The question is which of 13 crystals of space group Ima2 reaches a mean nearest-neighbour distance of 2.119 Å, with a tolerance of 0.040 Å. PET-OMAD-S calculations in UPET test one candidate at a time. Known for all candidates is the mean atomic mass, listed here:

```
candidate  mean atomic mass (u)
Ga2AsP                    61.34
In2AsP                    83.88
GaAgTe2                  108.20
GeO2                      34.88
SrTaP2Br                  82.08
ZrWSi                    101.05
ZrHfIn                   128.18
TaPbP2Cl                  97.11
GaInSb2                  107.02
TeSeO4                    45.09
TiSnN2                    48.65
ZrSnN2                    59.49
GaInTeSe                  97.78
```

Within crystals of space group Ima2, mean atomic mass and mean nearest-neighbour distance mostly rise together in earlier results, with a higher mean atomic mass giving a larger mean nearest-neighbour distance. This guides which candidate comes next.

GaInTeSe comes first. Its mean nearest-neighbour distance is 2.691 Å. Since the value is too high, TiSnN2 follows, with its lower mean atomic mass of 48.65 u. The result is 1.995 Å. A linear estimate puts the target near a mean atomic mass of 57.40 u, so ZrSnN2, the nearest remaining at 59.49 u, comes next. The result is 2.093 Å. Its result matches the target of 2.119 Å within the tolerance, and the search stops after three runs.